We ask at which biaxial strain in the (001) plane the density of CoSi2 (fluorite) reaches 5.17 g/cm³ within 0.01 g/cm³, and answer this with PBEsol calculations in GPAW. We compute this quantity only at -4.5, -3, -1.5 and 0 %.

At −4.5 %, the calculation yields 5.21 g/cm³. So far the value is too high. The known trend that stretching a crystal usually lowers its density points toward −1.5 %, and the run there produces 5.12 g/cm³. The straight line through the two most recent points crosses the target at roughly −3.2 %. Running at −3 %, as close as the settings allow, gives 5.17 g/cm³. The value at −3 %, 5.17 g/cm³, satisfies the target, so we stop after three runs.